## Setting the density of Cd4Te2SeS (Pm) by biaxial strain in the (001) plane

The aim is the biaxial strain in the (001) plane at which the density of Cd4Te2SeS (Pm) comes to 5.476 g/cm³, within 0.020 g/cm³. The runs use PBEsol in the unnamed code. Calculations are available only at -3, -1.5, 0, +1.5 and +3 %.

Run one, at 0 %: 5.620 g/cm³. So far the result is too high. Because stretching a crystal usually lowers its density, the search moves to +3 %. The result there is 5.475 g/cm³. The value falls within the tolerance, and no further runs are needed.